Task: find which of 11 films that contain boron has an electron affinity of 0.98 eV, within 0.10 eV. Electron affinity is calculated one candidate at a time with PBE in the unnamed code. Earlier calculations provide the following band gaps for the candidates.

```
candidate,crystal structure,film,band gap (eV)
LaB5C(110),P4mm,5.9 Å,0.27
BN(11-20),wurtzite,6.4 Å,3.61
YInB2N4(010),Cm,7.2 Å,1.14
BAs(110),zinc blende,8.5 Å,0.47
BP(110),zinc blende,6.4 Å,0.63
InBP2(11-20),P3m1,7.3 Å,0.60
B7P5N2(110),–,"11 Å, N at the surface",0.39
AlGaBAs3(11-20),P3m1,5.8 Å,0.39
RbBH4(001),F-43m,7.0 Å,5.58
ScAlB2N4(010),–,"10 Å, Sc at the surface",1.41
GaInBAs3(11-20),P3m1,7.9 Å,0.67
```

For films that contain boron, earlier results link a larger band gap to a smaller electron affinity in most cases. This trend guides which candidate comes next.

The first candidate is InBP2(11-20), with an electron affinity of 4.25 eV. To bring the value down, RbBH4(001) (band gap 5.58 eV, so larger) is tried: 1.00 eV. The target is met within the tolerance, and this crystal ends the search.